For Si3GeO8 (P3), the question is which pressure gives a minimum direct gap of 4.892 eV, with a tolerance of 0.010 eV. The runs use PBE in GPAW. Structural relaxation was done beforehand with r2SCAN, a different method from that of the calculations themselves. Calculations are available only at 0, 1.5, 3 and 6 GPa.

Starting at 6 GPa, the result is 5.147 eV.

At the first setting, which lies at the edge of the range, the value was too high. The search continues on the only side left, with 1.5 GPa, and the result is 4.975 eV.

A straight line through the last two runs reaches the target at about -0.7 GPa. The nearest available setting is 0 GPa, which gives 4.891 eV.

The result is within the tolerance, and with that the search is complete after three runs.